For CsLaMoO5 (P4/nmm), the pressure giving a density of 5.68 g/cm³ within 0.05 g/cm³ is located with PBE calculations in SIESTA. Runs exist for 0, 3, 6 and 9 GPa and for no other setting.

The calculation at 0 GPa comes first and gives 4.77 g/cm³. As pressure raises the density and the result so far is too low, the search moves to 6 GPa, giving 5.46 g/cm³. A straight line through the last two runs reaches the target at about 7.9 GPa. The nearest available setting, 9 GPa, gives 5.71 g/cm³. This lies within tolerance, so the search stops after three runs.